We look among 13 crystals of space group P-6m2 that contain oxygen for one whose density is 2.9 g/cm³, to within 0.1 g/cm³. Each candidate is calculated separately with PBE in VASP.

For each candidate we already have the mean atomic mass:

```
candidate  mean atomic mass (u)
Zn2InO                       65
Cd2SnO3                      65
Sb2Te4O                     110
Ga2GeO2                      49
Nb2SiO3                      44
SrAlO                        44
NaHfO                        72
In3O2                        75
Hg2O                        139
Sb2Te2O3                     78
Be3Cd2O3                     37
MgO                          20
NdAgO4                       53
```

Earlier results for crystals of space group P-6m2 that contain oxygen show that those with a higher mean atomic mass mostly have a higher density. That guides the choice here.

Starting with In3O2, we get a density of 6.7 g/cm³. Above target. Next is MgO, with a lower mean atomic mass of 20 u. Result: 2.8 g/cm³. So this is the crystal we were looking for.